Which compressive stress along z brings the shortest interatomic distance of MoP (P-6m2) to 2.449 Å, within 0.001 Å? The answer is sought with PBE in the unnamed code. Calculations are available only at the following settings: -3, -1, 0 and 8 GPa.

The search begins at 0 GPa, with a result of 2.461 Å. Since the result is too high and one run cannot tell the direction, a second run follows at -3 GPa. It gives 2.465 Å. From the last two runs, a linear estimate gives about 9.0 GPa. The closest available setting, 8 GPa, yields 2.449 Å. This lies within the tolerance of the target, so the search ends after three runs.

For reference, the runs are repeated below in the sequence in which they were performed.

| stress (GPa) | shortest distance (Å) |
|---|---|
| 0 | 2.461 |
| -3 | 2.465 |
| 8 | 2.449 |